Finding the biaxial strain in the (010) plane that gives V2SeS (Pmmn) a chosen density

For V2SeS (Pmmn), we search for the biaxial strain in the (010) plane that brings the density to 6.366 g/cm³, accepting any result within 0.010 g/cm³. All runs use PET-OMAD-S in UPET 0.3.1. Runs are available at -1.6, -0.8, 0, +0.8 and +1.6 % and at no other settings.

The search opens with a run at 0 %, which gives 6.299 g/cm³.

The value obtained so far is too low. Since stretching a crystal usually lowers its density, the next run uses −0.8 %, which gives 6.365 g/cm³.

So −0.8 % is the setting we were looking for. It gives 6.365 g/cm³, close enough to 6.366 g/cm³.